**Tuning the uniaxial stress of Cu2Au (I4/mmm) through the strain along [110] under uniaxial stress**

To find the strain along [110] under uniaxial stress at which Cu2Au (I4/mmm) attains a uniaxial stress of -1.30 GPa, within 0.10 GPa, we performed a series of PBE calculations with SIESTA. Since runs are possible only at -1, -0.5, +0.5 and +1 %, the answer is restricted to these values.

The search started from +1 %, which gives a value of 1.00 GPa. It is known that more stretching needs more tensile stress. As the current result was too high, this pointed to -0.5 % as the next setting, and the run there gave -0.65 GPa.

Drawing a straight line through the last two points suggests that the target is reached at roughly -1.09 %. At the nearest available setting, -1 %, the calculation yields -1.37 GPa. This value lies within the tolerance, so the search was complete after three runs.